**A search among crystals that contain phosphorus for a prescribed shear modulus**

Calculations with PET-OMat-S in UPET are used to identify which of 13 crystals that contain phosphorus has a shear modulus of 63 GPa, within 3 GPa. The candidates are treated one at a time. For each candidate, the volume per atom has been obtained in earlier calculations. These values are as follows.

\begin{tabular}{lr}
\hline
candidate & volume per atom (Å³) \\
\hline
Si3P2N2 (P2\_1/m) & 14.891 \\
Al5BP6 (Cm) & 19.112 \\
Al2BAs2P (P3m1) & 19.495 \\
B4Sb2AsP (Pm) & 15.418 \\
Al2PN (Pmn2\_1) & 14.903 \\
Sc2BiP (P6\_3/mmc) & 22.548 \\
Al2Ga2As3P (Fmm2) & 22.920 \\
Al6As5P (Cm) & 23.074 \\
In4SbP2N (Pmm2) & 25.337 \\
Li5InP (P4/mmm) & 17.798 \\
Al2Ga4Sb3P3 (Pm) & 25.267 \\
NiP2 (Pa-3) & 13.549 \\
In2SbP (R3m) & 31.362 \\
\hline
\end{tabular}

Within crystals that contain phosphorus, earlier results show a lower shear modulus mostly accompanying a larger volume per atom, which guides the selection.

The first crystal calculated is NiP2, with the result 88 GPa. Since the value is too high, a candidate with a larger volume per atom follows, namely Al5BP6 with 19.112 Å³. The calculation gives 55 GPa. A straight line through the last two results puts the target at a volume per atom of about 17.763 Å³. Li5InP comes nearest among those left, at 17.798 Å³. It gives 14 GPa. The result for Li5InP does not follow the rule of thumb, as it moved away from the target. The volume per atom is therefore not all that matters, and the search is continued. As the value falls short of the target, the next candidate is chosen with a smaller volume per atom. This is Si3P2N2 (14.891 Å³), which yields 63 GPa. The result matches the target of 63 GPa, so this is the crystal that was looked for.